Which share of Ba replaced by Sr brings the mean nearest-neighbour distance of Ba2S3 (I4_1md) to 2.7006 Å, give or take 0.0040 Å? Runs with r2SCAN in VASP settle it. The available runs cover 0, 25, 50, 75 and 100 % and nothing in between.

Starting from 100 %, the calculation gives 2.6210 Å. The search began at one boundary of the settings, where the value proved too low. Moving to the only side left, it tries 50 % and finds 2.6702 Å. A linear estimate from the last two results points to about 19 %. We run the nearest available setting, 25 %, and get 2.6756 Å. The result is closer, but not yet at the target, so we continue to 0 % and get 2.7021 Å. This lies close enough to the target to end the search.

All of the runs discussed above are gathered here in the order they were performed.

```
share replaced (%),mean nearest-neighbour distance (Å)
100,2.6210
50,2.6702
25,2.6756
0,2.7021
```